Goal for SnF2 (P4_12_12): find the share of Sn replaced by Ge at which its mean nearest-neighbour distance reaches 2.131 Å, within 0.010 Å. We calculate this with PBEsol in VASP. The available settings are limited to 0, 25, 50, 75 and 100 %, and the answer must be sought among these.

Run 1 at 25 % gives 2.068 Å.

That is too low, and one run doesn't show which way to go, so we tried 0 % next. It gives 2.127 Å. Close enough to 2.131 Å, so we're done.